## A crystal with the wanted surface energy among films that contain gold

Which of these 8 films that contain gold has a surface energy of 1.31 J/m², within 0.02 J/m²? I calculated the surface energy one candidate at a time with EAM in LAMMPS.

Earlier calculations give the mean nearest-neighbour distance of every candidate, listed below.

| candidate | crystal structure | film | mean nearest-neighbour distance (Å) |
|---|---|---|---|
| Cu5Au2(100) | C2/m | 13.1 Å | 2.52 |
| NiAu(110) | P4/mmm | 6.3 Å | 2.60 |
| Ag3Au2(10-11) | R-3m | 9.9 Å | 2.77 |
| TiAg2Au(110) | P4/mmm | 9.5 Å | 2.81 |
| CuAu2(0001) | P-3m1 | 13.3 Å | 2.62 |
| Ag2Au(0001) | CdI2 type | 21.7 Å | 2.86 |
| AuPd2(001) | Cmcm | 4.0 Å | 2.70 |
| AuPd(110) | P4/nmm | 8.1 Å | 2.73 |

Guide for the choice: in earlier results for films that contain gold, those with a larger mean nearest-neighbour distance mostly have a lower surface energy.

The first run is for Cu5Au2(100): 1.68 J/m².

The result is above the target, so the next candidate should have a larger mean nearest-neighbour distance. CuAu2(0001) has 2.62 Å and comes out at 1.19 J/m².

A straight line through the last two results puts the target at a mean nearest-neighbour distance of about 2.60 Å. Among the remaining candidates, NiAu(110) comes nearest, at 2.60 Å. It gives 1.30 J/m².

That matches the target of 1.31 J/m², and the search is done after three runs.